Search for the share of Al replaced by Y that yields a target birefringence in Al2O3 (R-3c)

For Al2O3 (R-3c), the share of Al replaced by Y yielding a birefringence of -0.0565 to within 0.0004 is sought. PBEsol calculations with the unnamed plane-wave code are used for this purpose. Only the settings 0, 25, 50, 75 and 100 % were accessible to the calculations.

An initial run at 50 % yields -0.0480. The result is too high. Since a single run does not indicate which direction to take, a further calculation at 75 % is made, yielding -0.0563. With this value, the target of -0.0565 is reached within the tolerance after two runs, and the search was stopped.